We look for the biaxial strain in the (001) plane that brings the volume per atom of WMoO6 (P4mm) to 14.53 Å³, allowing a deviation of 0.01 Å³. The runs are PBE calculations carried out in VASP 6.6.1. Calculations are available only at -1.5, -0.75, 0, +0.75 and +1.5 %, so the answer has to be chosen from among these settings.

The first run, at 0 %, gives 14.44 Å³. As the value we have is too low, we use the fact that stretching a crystal usually gives it more volume to decide where to go next. This points to +1.5 %, for which the calculation gives 14.64 Å³. A straight line through the last two runs reaches the target at about +0.67 %. The nearest available setting is +0.75 %, which gives 14.53 Å³. Since this lies within the tolerance of the target value, we stop here, having made three runs in total.

For reference, all of these runs are collected in the following table in the order they were made.

```
strain (%)  volume per atom (Å³)
0                          14.44
1.5                        14.64
0.75                       14.53
```